## Which share of Sr replaced by Ba gives Sr3CdSiGe4 (Cm) the wanted formation energy

The question is at which share of Sr replaced by Ba the formation energy of Sr3CdSiGe4 (Cm) reaches −0.447 eV/atom, within 0.002 eV/atom. I answered it with PBEsol calculations in CP2K. Calculations can only be done at 0, 33.3, 66.7 and 100 %.

Starting at 0 %, the result is −0.424 eV/atom. The first result, taken at the outermost setting, exceeded the target. The search can only move one way from there, so 33.3 % followed, giving −0.426 eV/atom.

The last step helped but did not go far enough. At 66.7 %, further in the same direction, the result is −0.447 eV/atom. The value is acceptably close to −0.447 eV/atom, so no further runs are needed.